Transverse speed of sound across crystals of space group I4/mmm: locating a match

Task: among 12 crystals of space group I4/mmm, find one with a transverse speed of sound of 4.5 km/s, within 0.1 km/s. The transverse speed of sound is calculated one candidate at a time with PBE in CP2K 2026.2. For each candidate, earlier calculations have already given the mean nearest-neighbour distance:

| candidate | mean nearest-neighbour distance (Å) |
|---|---|
| TaRe2 | 2.7362 |
| CrN | 2.0705 |
| NbRe2 | 2.7393 |
| YNi2Si2 | 2.4602 |
| Zr2N2O | 2.0550 |
| Sc3In2N5 | 2.2505 |
| Sr5Pb3 | 3.7752 |
| CoNi2Ge6 | 2.4822 |
| SnPb4Te5 | 3.2574 |
| TiAl3 | 2.7183 |
| TiW2 | 2.7210 |
| ReGe2 | 2.7096 |

Among crystals of space group I4/mmm, those with a larger mean nearest-neighbour distance mostly have a lower transverse speed of sound, according to earlier results. The choice follows that. First up: SnPb4Te5. Result: 1.8 km/s. Below target, so Sc3In2N5 is chosen for its smaller mean nearest-neighbour distance of 2.2505 Å. It yields 4.5 km/s. This is the crystal that was looked for.